### Working out the biaxial strain in the (001) plane needed for a given density in InAg2 (Cm)

We wanted to find the biaxial strain in the (001) plane at which InAg2 (Cm) had a density of 9.71 g/cm³, give or take 0.02 g/cm³. For that we ran r2SCAN in VASP. Only the settings -2.4, -1.2, 0, +1.2 and +2.4 % are admissible for the calculations.

To begin with we ran at 0 %, and the result was 9.61 g/cm³. At this point the value was too low. We knew that stretching a crystal usually lowers its density, so we moved to −2.4 %, which gave 9.79 g/cm³.

The linear estimate from the last two runs put the target at about −1.3 %, so we went to −1.2 %, the nearest available setting. That gave 9.70 g/cm³. That was within the tolerance, so we stopped there.

For reference, this is every run we made, listed in the order we made them.

```
strain (%)  density (g/cm³)
0                      9.61
−2.4                   9.79
−1.2                   9.70
```